The task is to pick out, from 13 crystals of three elements, a crystal whose band gap is 3.17 eV within 0.10 eV. Candidates are run one after another with PBE+D3 in Quantum ESPRESSO. All crystal structures had first been relaxed with PBE. Known mean atomic mass for all candidates:

```
candidate  structure  mean atomic mass (u)
Ge2N2O        Cmc2_1                    38
Al2PCl        Pmn2_1                    30
ZnCdSe2       P6_3mc                    84
Mg2SeS          P3m1                    40
Li3PO4        Pmn2_1                    14
CsLiS2          P3m1                    51
GeSn2C         P-4m2                    81
ZnSiN2        Pna2_1                    30
InAlSb2          R3m                    96
Ga3InSb4         R3m                   101
GaIn5P6         P3m1                    69
AlIn5N6           R3                    57
Ag2CO3          C2/m                    46
```

Guide for the search: among crystals of three elements, the mean atomic mass and the band gap have mostly moved in opposite directions in earlier results, a higher mean atomic mass going with a smaller band gap.

Started with GaIn5P6. Its band gap comes out at 0.35 eV. Result below target. Next candidate ZnSiN2, whose mean atomic mass of 30 u is lower. It gives 3.21 eV. Match found: this is the crystal that was looked for. Search closed.